To find a crystal among 12 crystals that contain indium with a Fermi velocity of 12.9 ×10⁵ m/s to within 0.4 ×10⁵ m/s, sequential WC calculations were carried out in GPAW. The geometries were taken from an earlier relaxation with PBEsol.

The table below gives the known mean atomic mass of each candidate.

```
candidate  structure  mean atomic mass (u)
NaInO         P4/mmm                  51.3
InPb2         I4/mmm                 176.4
InFePN          Pmm2                  53.9
InAuO         P4/mmm                 109.3
GaInBi2        P-4m2                 150.6
In2SbP        P4/mmm                  95.6
LuInCu2      Heusler                 104.2
InHg2         I4/mmm                 172.0
InHgO2          R-3m                  86.9
InCu2Ag        F-43m                  87.4
InHgO         P4/mmm                 110.5
InBSbP          Pmm2                  69.6
```

For crystals that contain indium, earlier results indicated that the Fermi velocity was mostly higher when the mean atomic mass was higher. The choice of candidates followed this trend.

First, 6.9 ×10⁵ m/s was obtained for InBSbP. The value lay below the target, and the search moved to a higher mean atomic mass. The candidate InHg2, with a mean atomic mass of 172.0 u, gave 13.1 ×10⁵ m/s. The result met the target of 12.9 ×10⁵ m/s within the tolerance, and this crystal was taken as the one sought.